## Target lattice parameter b for TiPtSi2 (Pmn2_1): search over share of Si replaced by Ge

Task: find the share of Si replaced by Ge at which the lattice parameter b of TiPtSi2 (Pmn2_1) reaches 5.5351 Å, within 0.0020 Å. Each run calculates the lattice parameter b with PBE in VASP 6.6.1. Only the settings 0, 6.25, 12.5 and 25 % are available for runs.

The search starts at 25 % with a result of 5.5549 Å.

The value from the first run, made at an end of the range, is too high. The settings left all lie on one side. The next run uses 12.5 % and yields 5.5355 Å. That is close enough to 5.5351 Å, and no further runs are made.